Finding the strain along [11-20] under uniaxial stress that gives Mo2SeS3 (P3m1) a chosen minimum direct gap

At which strain along [11-20] under uniaxial stress does the minimum direct gap of Mo2SeS3 (P3m1) reach 1.219 eV, within 0.008 eV? We answer this with PBE+D3(BJ) calculations in VASP 6.6.1. Our calculations admit no settings other than 0, +1.2, +2.4 and +3.6 %.

A first calculation at +1.2 % returns 1.273 eV. The result lies above the target. Since a single run does not show the direction, we try +2.4 % next and obtain 1.217 eV. This lies within the tolerance, and the search ends after two runs.